Calculations at the mBJ level in VASP 6.6.1 are used here to find at which share of Lu replaced by In the band gap of LuAlO3 (R3c) equals 4.58 eV, within 0.10 eV. These results rest on structures relaxed earlier with r2SCAN. The available settings are 0, 25, 50, 75 and 100 %, and runs at settings in between are not possible.

At 100 %, the first result is 4.27 eV. Too low at the extreme setting means the remaining settings are all on one side. The next run uses 50 % and returns 4.76 eV. From the last two runs, a straight line puts the target at about 68 %. Closest to that is 75 %, with a result of 4.52 eV. The target is reached at 75 %, with 4.52 eV. In total, three runs were needed.

The table below lists every run described above, in the order in which it was made.

```
share replaced (%)  band gap (eV)
100                          4.27
50                           4.76
75                           4.52
```